### Target change in volume per atom in phosphorus-doped crystals

The question is which of 10 phosphorus-doped crystals reaches a change in volume per atom of 2.5 %, with a tolerance of 0.2 %. Candidates are calculated individually with PBEsol in VASP.

Earlier calculations provide the distance to the site's neighbours of all candidates. They are collected in the table below.

| candidate | crystal structure | defect | mean distance to neighbours (Å) |
|---|---|---|---|
| NbSiC2 | P-4m2 | P-doped, cell of 32 atoms | 2.37 |
| Si3Sn | R3m | P-doped, +3% biaxial strain in the (0001) plane, cell of 28 atoms | 2.53 |
| Bi2Sb2Te3Se3 | C2/m | P-doped, cell of 30 atoms | 2.68 |
| Si3SnC4 | R3m | P-doped, −0.5% biaxial strain in the (111) plane, cell of 32 atoms | 2.23 |
| Zn3CdO4 | P3m1 | P-doped, cell of 32 atoms | 2.24 |
| ZrNb3C4 | R-3m | P-doped, cell of 32 atoms | 2.41 |
| TaNb2CN2 | I4mm | P-doped, cell of 30 atoms | 2.44 |
| Hf4C3N | R-3m | P-doped, cell of 32 atoms | 2.42 |
| NaInSe2 | R-3m | P-doped, cell of 28 atoms | 2.82 |
| Hg4Te3S | I-42m | P-doped, cell of 32 atoms | 2.46 |

The candidates are phosphorus-doped crystals. For such phosphorus-doped crystals, earlier results link a larger distance to the site's neighbours with a smaller change in volume per atom in most cases. The choice relies on this link.

The first candidate is P-doped Zn3CdO4, with a change in volume per atom of 3.4 %. To bring the value down, P-doped NbSiC2 is calculated next, with a larger distance to the site's neighbours of 2.37 Å. It yields 2.4 %. With this result the target of 2.5 % is met, and the search stops after two runs.